The question addressed was at what pressure the lattice parameter b of TaNbSe3 (P2_1/m) would be 3.42 Å, with a tolerance of 0.01 Å. It was answered by a series of PET-MAD-S 1.6 calculations in UPET 0.3.1. No settings other than 0, 2, 4 and 6 GPa could be used for the runs.

Starting at 0 GPa, the calculation gave a value of 3.47 Å.

The current value was too high, and because pressure usually shortens the lattice parameters, the search turned to the side this implied. At 4 GPa the result was 3.42 Å.

This value satisfied the tolerance set for the target, and the search finished after two runs in total.